Which of 11 crystals of three elements has a band gap of 3.56 eV, within 0.10 eV? Candidates are calculated one after another with PBEsol in FLEUR. Structural relaxation preceded these calculations and was done with LDA.

Each candidate's mean atomic mass, known beforehand, is given in the following table.

| candidate | mean atomic mass (u) |
|---|---|
| NaLaO2 (R-3m) | 48 |
| Hf2Al3Au (R-3m) | 106 |
| GeSnO3 (Amm2) | 48 |
| CoNi2Cu (Cmmm) | 60 |
| LaYO3 (P-3m1) | 55 |
| Ni2Cu3Au3 (P2/m) | 112 |
| YInN2 (P3m1) | 58 |
| ScTaO4 (I-4m2) | 48 |
| GeSnTe2 (Cm) | 112 |
| InCuAg (P3m1) | 95 |
| TaVF (Cm) | 84 |

Earlier results for crystals of three elements show that those with a higher mean atomic mass mostly have a smaller band gap. This guides the choice among the candidates.

The first candidate is NaLaO2, with a band gap of 4.11 eV.

Since the result exceeds the target, YInN2 follows, its mean atomic mass being higher at 58 u. The result is 0.55 eV.

The value is below the target. A candidate with a lower mean atomic mass, LaYO3 at 55 u, gives 3.60 eV.

The search ends here, since this crystal meets the target of 3.56 eV.